**A target lattice parameter a for AlGaIn2Sb4 (P-4m2) and the share of Sb replaced by Sn that yields it**

The task is to find the share of Sb replaced by Sn at which AlGaIn2Sb4 (P-4m2) has a lattice parameter a of 4.48 Å. A deviation of 0.01 Å is allowed. Each run uses PBEsol in VASP 6.6.1. The runs are limited to 0, 6.25, 12.5 and 25 %.

A first run at 12.5 % gives 4.44 Å. This value is too low. One run does not show which way to go. So we make a second run at 6.25 %. It gives 4.45 Å. The last step went the right way but not far enough. So we go further, to 0 %. It gives 4.48 Å. The tolerance is met. The search took three runs in total.

Every run from this section appears in the following table. The rows follow the order of the runs.

```
share replaced (%)  a (Å)
12.5                 4.44
6.25                 4.45
0                    4.48
```